Finding a crystal with a given change in volume per atom among scandium-doped crystals that contain oxygen

This search covers 10 scandium-doped crystals that contain oxygen. The target change in volume per atom is 2.3 %, with a tolerance of 0.1 %. One candidate at a time is calculated with PET-OMat-S, using UPET. Earlier calculations give the distance to the site's neighbours of each candidate. The table lists them.

| candidate | crystal structure | defect | mean distance to neighbours (Å) |
|---|---|---|---|
| HfSi2SnO8 | I-4m2 | Sc-doped, cell of 48 atoms | 2.240 |
| HfTiO4 | Pmn2_1 | Sc-doped, cell of 24 atoms | 2.058 |
| Ti3PbO8 | Cmmm | Sc-doped, cell of 48 atoms | 2.117 |
| Ba2ZrHfO6 | P4/mmm | Sc-doped, cell of 40 atoms | 2.138 |
| Ba2ZrSnO6 | P4/mmm | Sc-doped, cell of 30 atoms | 2.814 |
| Lu2O3 | P-3m1 | Sc-doped, −1.5% biaxial strain in the (0001) plane, cell of 30 atoms | 2.293 |
| MgO2 | R-3m | Sc-doped, cell of 24 atoms | 2.131 |
| Li4TiO4 | Cmcm | Sc-doped, cell of 36 atoms | 1.993 |
| BaTiO3 | P4mm | Sc-doped, cell of 40 atoms | 2.137 |
| HfGeO4 | I4_1/a | Sc-doped, cell of 24 atoms | 2.242 |

For scandium-doped crystals that contain oxygen, earlier results link distance to the site's neighbours and change in volume per atom. When the distance to the site's neighbours is larger, the change in volume per atom is mostly smaller. This guides the search.

The search begins with Sc-doped BaTiO3, which gives 0.7 %. The result is too low. The search moves to a smaller distance to the site's neighbours. The next candidate is Sc-doped HfTiO4, at 2.058 Å. It yields 2.3 %. The result lies within the tolerance. So this is the crystal sought.